Among 11 crystals of space group Pmm2, one with a minimum direct gap of 0.47 eV, within 0.10 eV, is sought. The minimum direct gap is calculated for one candidate at a time at the LDA level with VASP 6.6.1.

Values of the volume per atom from earlier calculations are given below for all candidates.

```
candidate	volume per atom (Å³)
Zr3SiO8	10.4
Hf3SiO8	10.3
Zr2TiSiO8	10.1
NaLiTa2O6	12.1
NaLaTi2O6	11.3
BaZr2PbO6	14.3
Mg2Hg2Te2SeS	28.7
KTi2BiO6	11.9
KLiTa2O6	12.3
RbLiTa2O6	12.5
SiGe	20.9
```

For crystals of space group Pmm2, it is known from earlier results that the minimum direct gap is mostly smaller where the volume per atom is larger. This relation is applied when candidates are chosen.

A value of 2.19 eV is obtained for RbLiTa2O6, the first candidate. Since this result is too high, a crystal with a larger volume per atom is selected next: SiGe, with 20.9 Å³, which gives 0.50 eV. With this value, the target of 0.47 eV is reached, and this crystal was taken as the answer after two runs.